# Finding the biaxial strain in the (0001) plane for a target strain normal to the plane in Pb3SeS2 (P-3m1)

This search concerns Pb3SeS2 (P-3m1) and its strain normal to the plane. The target is -0.90 %, with a tolerance of 0.20 %. The setting to vary is the biaxial strain in the (0001) plane, and the runs use LDA in CP2K 2026.2. Calculations are available only at -1.6, -0.8, +0.8 and +1.6 %.

We begin with a run at +1.6 %. This gives -1.68 %.

The last value was too low. It is known that a crystal that is stretched in a plane usually gets thinner across it. We therefore try +0.8 %. With this setting the result is -0.84 %.

The result falls inside the tolerance. The search is complete.